At which strain along [11-20] under uniaxial stress does the volume per atom of GaIn3As3P (R3m) reach 27.91 Å³, within 0.04 Å³? Calculations with PW91 in SIESTA answer this. Calculations are available only at the following settings: -3, -1.5, 0, +1.5 and +3 %.

At 0 %, the first calculation gives 27.76 Å³. The value so far is too low. Since stretching a crystal usually gives it more volume, the next setting should lie on the side this indicates, so we try +1.5 %. It gives 27.94 Å³. The result lies within the tolerance, so no further runs are needed. An interpolation between the runs places a value of exactly 27.91 Å³ at roughly +1.25 %.